The goal is a longitudinal speed of sound of 7.6 km/s, to within 0.1 km/s, among 15 crystals that contain copper. Candidates are calculated one after another with PBEsol in Quantum ESPRESSO.

The mean atomic mass of each candidate is already known:

\begin{tabular}{lr}
\hline
candidate & mean atomic mass (u) \\
\hline
ScCu2Si2 (I4/mmm) & 46 \\
Al3CuP2Se2 (P-4m2) & 46 \\
CuIr (WC type) & 128 \\
Ti2AlCu (P4/mmm) & 47 \\
AlCuO2 (R-3m) & 31 \\
K2CuBr4 (P4/mmm) & 66 \\
CuAg3 (Cu3Au type) & 97 \\
Y2ZnCu (Heusler) & 77 \\
LaCuO3 (cubic perovskite) & 50 \\
RbCu4S3 (P4/mmm) & 54 \\
CuAuSn2 (P-3m1) & 124 \\
Cu4BrCl3 (P-43m) & 55 \\
CuBr (wurtzite) & 72 \\
NbAlCu2 (Heusler) & 62 \\
HfInCu2 (Heusler) & 105 \\
\hline
\end{tabular}

Guide for the choice: in earlier results for crystals that contain copper, the longitudinal speed of sound was mostly lower where the mean atomic mass was higher.

HfInCu2 comes first and gives 4.4 km/s. Too low, so next comes a crystal with a lower mean atomic mass: AlCuO2, at 31 u. It gives 7.6 km/s. That is the crystal sought. Search complete after two runs.